Finding a target band gap for TaSbO5 (P2/m) by varying the biaxial strain in the (001) plane

Our question is simple to state: what biaxial strain in the (001) plane brings the band gap of TaSbO5 (P2/m) to 0.785 eV, to within 0.030 eV? Calculations with PBEsol in VASP will tell us. Runs are available at -2.4, -1.2, 0, +1.2 and +2.4 % and at no other settings.

Starting at +2.4 %, the calculation returns 0.385 eV. The value from the first run, made at the end of the range, is too low. The remaining settings all lie on one side, so 0 % comes next. It yields 0.771 eV. At 0 % we get 0.771 eV, which meets the target. The search needed two runs.